**Searching crystals of space group R-3m for a target Young's modulus**

Which of 13 crystals of space group R-3m has a Young's modulus of 274.68 GPa, within 5.00 GPa? We calculate the Young's modulus for one candidate at a time, with rigid-ion Morse in LAMMPS 22 Jul 2025. Earlier calculations give the volume per atom of each candidate. The table lists them.

| candidate | volume per atom (Å³) |
|---|---|
| Ti2MnNi3O8 | 10.8 |
| MgZnO2 | 9.3 |
| Mg3Zn2O5 | 9.3 |
| TiSiO4 | 20.0 |
| Mg4MnO5 | 9.8 |
| Ca4ZnO5 | 12.7 |
| Co2Ni3O5 | 9.3 |
| Mn3Co2O5 | 10.4 |
| MgZn3Ge2O8 | 10.1 |
| MgZn4O5 | 9.1 |
| Ca3Zn2O5 | 11.7 |
| Cr3FeCo2O8 | 10.5 |
| NiO | 9.2 |

Earlier results for crystals of space group R-3m show that those with a larger volume per atom mostly have a lower Young's modulus. We use this to guide the choice.

Candidate one is Mg4MnO5. The calculation gives 237.60 GPa.

We need a higher value, so we move to a smaller volume per atom. MgZn4O5 has 9.1 Å³ and gives 277.57 GPa.

This is within the tolerance of the target, and the search stops after two runs.